Among 12 crystals of space group R3 that contain oxygen, which one has a Debye temperature of 495.9 K to within 9.0 K? I find out by calculating candidates one by one with MACE-MPA-0, in MACE. For each candidate, the table gives its mean nearest-neighbour distance from earlier calculations.

```json
[
  {"candidate": "LiAlSn2O6", "mean nearest-neighbour distance (Å)": 1.9858},
  {"candidate": "Mg2ZrHfO6", "mean nearest-neighbour distance (Å)": 2.0559},
  {"candidate": "AlIn3O6", "mean nearest-neighbour distance (Å)": 2.0124},
  {"candidate": "SrAl2SnO6", "mean nearest-neighbour distance (Å)": 1.9730},
  {"candidate": "MgHfAl2O6", "mean nearest-neighbour distance (Å)": 1.9184},
  {"candidate": "Li2TaNbO6", "mean nearest-neighbour distance (Å)": 1.9462},
  {"candidate": "Ti2AlGaO6", "mean nearest-neighbour distance (Å)": 1.9315},
  {"candidate": "Sc2SnPbO6", "mean nearest-neighbour distance (Å)": 2.1228},
  {"candidate": "NaRu2BiO6", "mean nearest-neighbour distance (Å)": 2.0764},
  {"candidate": "Al2SiSnO6", "mean nearest-neighbour distance (Å)": 1.8940},
  {"candidate": "LaScRu2O6", "mean nearest-neighbour distance (Å)": 2.1026},
  {"candidate": "GdGa3O6", "mean nearest-neighbour distance (Å)": 1.9879}
]
```

I choose candidates with the help of earlier results for crystals of space group R3 that contain oxygen: in these, the mean nearest-neighbour distance and the Debye temperature mostly move in opposite directions, so a larger mean nearest-neighbour distance points to a lower Debye temperature. Beginning with LaScRu2O6, I get 327.7 K. The value falls short of the target. Next comes SrAl2SnO6, with a smaller mean nearest-neighbour distance of 1.9730 Å, and it gives 576.5 K. From the last two results, a straight line points to a mean nearest-neighbour distance of about 2.0150 Å. I take AlIn3O6, whose mean nearest-neighbour distance of 2.0124 Å is the closest remaining, and get 495.8 K. That meets the target: AlIn3O6 gives 495.8 K, after three runs in all.